Question: which of 11 crystals that contain silver has a volume per atom of 14.61 Å³, within 0.50 Å³? The volume per atom is calculated for one candidate at a time, with r2SCAN+D3(BJ) in the unnamed code. Candidates with their known mean atomic mass:

| candidate | structure | mean atomic mass (u) |
|---|---|---|
| AlAgSe2 | P3m1 | 73 |
| BaAgBi | P6_3/mmc | 151 |
| CuAg2PS4 | I-4 | 55 |
| Ag4BrCl3 | P-43m | 77 |
| AlGa2Ag3O6 | C2/m | 49 |
| Ti4Al5Ag | P4/mmm | 43 |
| AgCNO | Cmcm | 37 |
| LiTi4CuAg2 | P4mm | 60 |
| Ag2HgGeSe4 | I-42m | 101 |
| AgSe | zinc blende | 93 |
| AlAgSeS | R3m | 61 |

For crystals that contain silver, earlier results link a higher mean atomic mass with a larger volume per atom in most cases. Candidates are picked with this in mind. Beginning with BaAgBi gives 32.67 Å³. To bring the value down, LiTi4CuAg2 is chosen (mean atomic mass 60 u, lower). Result: 15.96 Å³. By a straight-line estimate the target lies at a mean atomic mass of about 53 u. Next is CuAg2PS4 (55 u), the closest left: 19.53 Å³. CuAg2PS4 does not fit the trend and moves the value away from the target. The mean atomic mass cannot be the whole story. To bring the value down, Ti4Al5Ag is chosen (mean atomic mass 43 u, lower). Result: 15.78 Å³. On a linear estimate, the required mean atomic mass is about 39 u. The nearest remaining crystal, AgCNO with 37 u, gives 14.67 Å³. Close enough to 14.61 Å³, so this crystal is the answer. Stopped after five runs.